Calculations with PBEsol in VASP were used to find the pressure at which the band gap of GaN (wurtzite) came to 2.09 eV, to within 0.02 eV. Runs were available for 0, 3, 6, 9 and 12 GPa, and only for these.

The run at 0 GPa came first and yielded 1.90 eV. The value from the first run was too low. That run had used an extreme setting, so all remaining settings lay on one side of it, and 3 GPa came next, giving 2.00 eV. Taking a straight line through the previous two runs, the target lay at about 5.7 GPa. 6 GPa was the nearest setting available and gave 2.10 eV. The result lay within the tolerance of the target, so no further runs were made.